## Search over biaxial strain in the (0001) plane for a chosen volume per atom in Ga3PN2 (P3m1)

For Ga3PN2 (P3m1), the biaxial strain in the (0001) plane giving a volume per atom of 13.721 Å³ within 0.040 Å³ is sought by calculation (PBEsol, Quantum ESPRESSO 7.5). Only the following settings are open for runs: -1.2, 0, +1.2 and +2.4 %.

At 0 % the first run gives 13.974 Å³. Value too high at this point. Because stretching a crystal usually gives it more volume, the correction points toward −1.2 %. Run at −1.2 %: 13.728 Å³. The run at −1.2 % gives 13.728 Å³, which meets the target. Runs made: two runs.